The task was to identify which of 8 crystals of space group F-43m that contain nitrogen has an effective electron mass of 0.504 mₑ within 0.010 mₑ. The effective electron mass was computed successively for individual candidates with GLLB-SC in GPAW. All structures used here were relaxed beforehand with PBEsol. The following table gives the band gap of the candidates, taken from earlier calculations.

```
candidate  band gap (eV)
Si5GeN8             5.74
Si5SnN8             5.79
Si5PbN8             3.60
HfSi4GeN8           4.68
Si4GePbN8           3.14
ZrSi5N8             5.62
SiGe5N8             3.77
HfSi5N8             5.71
```

Earlier results establish a tendency within crystals of space group F-43m that contain nitrogen: those with a larger band gap mostly have a larger effective electron mass. The candidates were chosen with this in mind.

1. The calculation for SiGe5N8, taken first, gives 0.388 mₑ.
2. With the value below the target, the search moved to HfSi4GeN8, a crystal with a larger band gap (4.68 eV), which gives 0.295 mₑ.
3. The outcome for HfSi4GeN8 does not follow the rule of thumb, suggesting that the band gap accounts for only part of the variation. As the result falls short of the target, we turned to a crystal with a larger band gap, namely Si5SnN8 (5.79 eV), which yields 0.500 mₑ.

This crystal thus satisfies the target of 0.504 mₑ within the tolerance and is the one sought.